The search covers 14 crystals that contain oxygen and seeks a volume per atom of 13.3 Å³, within 0.5 Å³. Each step is one AM05 calculation in VASP. The mean atomic mass of each candidate is already known:

| candidate | structure | mean atomic mass (u) |
|---|---|---|
| La2Y2O | P4/mmm | 94.3 |
| GaCuO2 | P6_3/mmc | 41.3 |
| Sr2ZrTaO6 | P4/mmm | 54.3 |
| WSiO4 | Pnc2 | 46.0 |
| BaSrCa2Nb2O9 | P-3m1 | 42.3 |
| Y2Sc2O | P4/mmm | 56.7 |
| NbO2 | rutile | 41.6 |
| CaTi2PbO6 | I-42m | 43.9 |
| MgO2 | Pa-3 | 18.8 |
| Hf2TiO6 | P-3m1 | 55.6 |
| BaCaZrTiO6 | P4mm | 41.2 |
| ScVO4 | I4_1/amd | 26.6 |
| BaNaZrBiO6 | F-43m | 55.7 |
| SnTe2O6 | Pa-3 | 52.2 |

Since earlier results for crystals that contain oxygen mostly pair a higher mean atomic mass with a larger volume per atom, the search is guided by the mean atomic mass.

1. The first candidate is Y2Sc2O. Its volume per atom comes out as 21.0 Å³.
2. The result is above the target. A lower mean atomic mass is needed, so ScVO4 (26.6 u) comes next and gives 11.8 Å³.
3. The value falls short of the target, so the choice moves to a higher mean atomic mass. BaCaZrTiO6 (41.2 u) gives 13.6 Å³.

With this result the target 13.3 Å³ is met, and this crystal is the answer.